Finding the biaxial strain in the (100) plane that sets the band gap of RbLaSn2O6 (P4/mmm)

The target is a band gap of 0.87 eV for RbLaSn2O6 (P4/mmm), with a tolerance of 0.02 eV. The biaxial strain in the (100) plane is varied, and each setting is calculated with PBEsol in CP2K. Only the values -0.75, 0, +0.75 and +1.5 % can be sampled in the calculations.

A first run at 0 % yields 0.77 eV.

The result is below the target. A single run cannot show the direction, so the next run is at -0.75 %. It gives 0.86 eV. This is within the tolerance of the target. The search ends here.